## Setting the lattice parameter b of Ga4AsP3 (Cm) by varying the share of Ga replaced by Al

The aim here is to find the share of Ga replaced by Al at which the lattice parameter b of Ga4AsP3 (Cm) comes to 3.905 Å, within 0.001 Å. Each step is an r2SCAN calculation run in the unnamed plane-wave code. Calculations are available only at 0, 25, 50, 75 and 100 %, so the answer has to be one of these settings.

The first run, at 50 %, gives 3.901 Å. The result lies below the target, and the direction is not yet known, so we add a run at 100 %. It gives 3.909 Å. Drawing a straight line through the last two results, we expect the target near 75 %. We therefore run at 75 %, the closest available setting, and obtain 3.905 Å. Since this is within the tolerance of the target value, the search is complete after three runs.